The question now is at which thickness of a film with (11-20) faces the minimum direct gap of AlH3 (R-3c) reaches 2.10 eV, to within 0.05 eV. I answer it with PBE+D3 calculations in GPAW 26.7.0. For the structures I relied on a prior relaxation with PBE, a separate method from the one behind these numbers. Keep in mind that the only settings I am able to compute are 4.5, 6.7, 9 and 11.2 Å.

Starting at 9 Å, I find 2.31 eV.

The result lies above the target, and a second run is needed to find the direction. At 11.2 Å it comes out at 2.11 eV. That meets the target 2.10 eV within the tolerance, and I stop.